# Screening crystals that contain selenium for a target transverse speed of sound

Which of 9 crystals that contain selenium has a transverse speed of sound of 1.70 km/s, within 0.03 km/s? Candidates are calculated one at a time with PET-MAD-S 1.6+D3(BJ) in UPET 0.3.1.

Candidates and their known mean atomic mass:

| candidate | structure | mean atomic mass (u) |
|---|---|---|
| Al2Ag2TeSe3 | C2 | 79.3 |
| ZnCu2SiSeS3 | Cm | 49.5 |
| Cd3Hg2SeS4 | I-4m2 | 94.6 |
| ScAlGa2Se6 | R3 | 68.5 |
| In4SeS3 | Pm | 79.3 |
| BaCd2SeC | P3m1 | 90.6 |
| ZnHgSeS | R3m | 94.3 |
| AlAgTeSe | I2_12_12_1 | 85.4 |
| Zn2GeSe2S2 | P-42m | 60.8 |

In earlier results on crystals that contain selenium, mean atomic masses and transverse speeds of sound mostly move in opposite directions, a higher mean atomic mass going with a lower transverse speed of sound. The search relies on this.

Starting with In4SeS3, the result is 1.98 km/s. To lower the result, ZnHgSeS is tried, with a higher mean atomic mass of 94.3 u. It gives 1.71 km/s. This crystal is the match, found after two runs.